**Electron affinity among films that contain bromine**

Using PBE0@PBE in GPAW, we calculate the electron affinity of 10 films that contain bromine one by one until we find an electron affinity of 1.16 eV within 0.10 eV. Each crystal structure was first relaxed with r2SCAN, and the calculations started from these geometries. The table below lists the band gap for each candidate, taken from earlier calculations.

```
candidate       crystal structure    film  band gap (eV)
PbSbS2Br(100)                C2/m   6.8 Å           1.87
RbBrO3(11-20)                 R3m   9.2 Å           6.58
Mg4PBr5(10-10)              P-62m  20.4 Å           3.77
CsCaBr3(10-10)           P6_3/mmc  20.0 Å           6.51
Rb2SnBr6(111)               Fm-3m  12.3 Å           3.33
Cs2SnBr6(111)               Fm-3m  12.5 Å           3.47
K2HBrO(100)                P2_1/m   6.3 Å           5.54
SrBrF(100)                 P4/nmm   4.2 Å           6.64
CsCdBr3(10-10)           P6_3/mmc  13.2 Å           4.95
RbBr(110)               rock salt  14.9 Å           5.62
```

Previous results for films that contain bromine indicate that the electron affinity is mostly smaller when the band gap is larger. That helps us choose among the candidates.

The first calculation, for Mg4PBr5(10-10), gives 2.72 eV. The value exceeds the target. Next is RbBr(110), with a larger band gap, namely 5.62 eV. The calculation gives 1.11 eV. So this is the crystal we were looking for.